The question is which of 8 crystals of three elements reaches a net spin moment per atom of 1.05 μB within 0.04 μB. Calculations with OFR2 in VASP 6.6.1 address one candidate at a time. Previously calculated mean nearest-neighbour distances of the candidates are as follows.

| candidate | structure | mean nearest-neighbour distance (Å) |
|---|---|---|
| MgVN2 | P6_3/mmc | 2.06 |
| Mg2NiO3 | Immm | 2.08 |
| MnCo2Sn | Heusler | 2.56 |
| NiBiO3 | Imma | 2.03 |
| MnCo2Pb | Heusler | 2.60 |
| MnPd2Sn | Heusler | 2.75 |
| MnPt2Sn | Heusler | 2.76 |
| MnNi6Sn | Fm-3m | 2.55 |

Earlier results for crystals of three elements show that those with a larger mean nearest-neighbour distance mostly have a larger net spin moment per atom. This guides the choice of candidates.

Candidate 1, MnNi6Sn: net spin moment per atom 0.68 μB. Below target. MnPt2Sn, whose mean nearest-neighbour distance is larger at 2.76 Å, gives 1.04 μB. This crystal matches the target of 1.05 μB. The search ends after two runs.